## Searching crystals that contain nitrogen for a target density of states near the Fermi level

Among 11 crystals that contain nitrogen, one with a density of states near the Fermi level of 0.174 states/eV per atom, within 0.010 states/eV per atom, is sought. Candidates are calculated one at a time with PBEsol in VASP.

The table lists the volume per atom for each candidate, taken from earlier calculations.

| candidate | structure | volume per atom (Å³) |
|---|---|---|
| Zr2NbCN2 | P3m1 | 11.6 |
| Al2AsN | P-4m2 | 15.6 |
| Nb4CN2 | I4/mmm | 11.9 |
| Al2B2SbN3 | Amm2 | 14.2 |
| Hf2Si3N5 | I4/mmm | 10.2 |
| Mn2Co2N | P4/mmm | 10.0 |
| TaWMoN3 | Amm2 | 10.2 |
| Hf2CN | Pmmn | 11.8 |
| BaCaIN | Pmm2 | 32.5 |
| HfCr2N3 | I4/mmm | 9.8 |
| Hf2Ti3N5 | C2/m | 10.2 |

Earlier results for crystals that contain nitrogen link volume per atom and density of states near the Fermi level: where the volume per atom is larger, the density of states near the Fermi level is mostly lower. This rule guides the search.

The first calculation, for Zr2NbCN2, gives 0.310 states/eV per atom.

Too high, so the search moves to a larger volume per atom. Al2B2SbN3, at 14.2 Å³, gives 0.172 states/eV per atom.

Its result matches the target of 0.174 states/eV per atom within the tolerance, and the search stops after two runs.